Which of the films with (110) faces has the wanted electron affinity

Calculations with LDA in PySCF 2.15.1 are used, one candidate at a time, to find which of 12 films with (110) faces reaches an electron affinity of 1.13 eV, allowing 0.10 eV. Structural relaxation was done separately, with PBEsol, prior to the calculations reported here.

The table below lists the band gap for each candidate, taken from earlier calculations.

<table>
<tr><th>candidate</th><th>crystal structure</th><th>film</th><th>band gap (eV)</th></tr>
<tr><td>CsCl(110)</td><td>CsCl type</td><td>14.4 Å</td><td>4.347</td></tr>
<tr><td>Cd2SeS(110)</td><td>–</td><td>8 Å, S at the surface</td><td>0.270</td></tr>
<tr><td>CsI(110)</td><td>rock salt</td><td>8.1 Å</td><td>3.124</td></tr>
<tr><td>Hg2SeS(110)</td><td>–</td><td>9 Å, S at the surface</td><td>0.565</td></tr>
<tr><td>InAs(110)</td><td>zinc blende</td><td>8.6 Å</td><td>0.795</td></tr>
<tr><td>PbTe(110)</td><td>rock salt</td><td>11.4 Å</td><td>0.184</td></tr>
<tr><td>Hg2TeSe(110)</td><td>–</td><td>9 Å, Te at the surface</td><td>0.486</td></tr>
<tr><td>AgGaS2(110)</td><td>I-42d</td><td>4.0 Å</td><td>2.415</td></tr>
<tr><td>HgSe(110)</td><td>–</td><td>9 Å, Se at the surface</td><td>0.551</td></tr>
<tr><td>Pb2TeS(110)</td><td>P4/mmm</td><td>12.6 Å</td><td>0.479</td></tr>
<tr><td>CdSe(110)</td><td>zinc blende</td><td>10.8 Å</td><td>1.141</td></tr>
<tr><td>SnSe(110)</td><td>rock salt</td><td>8.4 Å</td><td>0.616</td></tr>
</table>

Earlier results for films with (110) faces show that those with a larger band gap mostly have a smaller electron affinity, and this guides the choice of candidates.

The calculation for SnSe(110), the first candidate, yields an electron affinity of 4.17 eV. The value is too high, which points to a larger band gap. The next choice, CsCl(110) at 4.347 eV, yields 1.17 eV. The value is close enough to the target of 1.13 eV, so the search ends with this crystal.